## Target transverse speed of sound in crystals that contain manganese

Task: find which of 15 crystals that contain manganese has a transverse speed of sound of 2.22 km/s, within 0.06 km/s. Transverse speed of sound calculated one candidate at a time with SevenNet-0 in SevenNet.

Earlier calculations give the following volume per atom for the candidates.

```
candidate            structure  volume per atom (Å³)
KMnF3         cubic perovskite                  15.5
MnCo6Pt                 P4/mmm                  11.6
VMnBi2                   P-3m1                  23.0
MnNi2Pt                   P2/m                  12.8
MnCo2Ni                   P3m1                  10.6
LiMn2InO4                 Pmm2                  11.3
MgMnS2                     R3m                  22.6
Zr3HfMn8                  P3m1                  14.4
MnCoSn2                   Imm2                  18.2
MnFe3Co2                 P-3m1                  10.8
Mn2ZnAl4Ni                Pmmm                  13.5
Mn2Fe2Co3Pt7              P4mm                  13.8
MnFeNi                      Cm                  10.6
MnAl3               Cu3Au type                  14.1
Mn5CoSn6                  Immm                  18.7
```

Among crystals that contain manganese, those with a larger volume per atom have mostly had a lower transverse speed of sound in earlier results, so the search uses volume per atom as a guide.

Run 1, Mn2Fe2Co3Pt7: transverse speed of sound 1.82 km/s.

To bring the result up, MnFe3Co2 is calculated next, with a smaller volume per atom of 10.8 Å³. It gives 2.57 km/s.

Estimate by straight line: volume per atom ≈ 12.2 Å³. Next MnCo6Pt (11.6 Å³): 2.23 km/s.

Accepted as the crystal looked for. Total: three runs.